### Results of the minimum optical phonon frequency search over crystals of space group Imm2 that contain arsenic

The question was which of 11 crystals of space group Imm2 that contain arsenic has a minimum optical phonon frequency of 44.6 cm⁻¹, within 4.0 cm⁻¹. I calculated the minimum optical phonon frequency one candidate at a time with PET-MAD-S 1.6 in UPET 0.3.1.

I have listed the bulk modulus for every candidate below, as known from earlier calculations.

| candidate | bulk modulus (GPa) |
|---|---|
| Al2In3Sb3As2 | 51.90 |
| Nb2AsP | 163.13 |
| GaIn2Sb2As | 56.28 |
| B5As3N2 | 193.61 |
| In3AsPN | 78.71 |
| Ga3AsPN | 97.38 |
| Ga5SbAs2P2 | 65.22 |
| Al3As2P | 71.16 |
| GaIn2As3 | 57.10 |
| In3AsP2 | 61.65 |
| Al3AsPN | 101.20 |

The guide here was a trend from earlier results for crystals of space group Imm2 that contain arsenic, in which a higher bulk modulus mostly comes with a higher minimum optical phonon frequency. Starting with GaIn2As3, I got a minimum optical phonon frequency of 57.9 cm⁻¹. Since the result was too high, I moved to a crystal with a lower bulk modulus, Al2In3Sb3As2 (51.90 GPa), and got 36.7 cm⁻¹. To bring the value up, I chose GaIn2Sb2As, with a higher bulk modulus of 56.28 GPa, and it gave 44.0 cm⁻¹. That puts it within the tolerance, so I stopped the search with this crystal.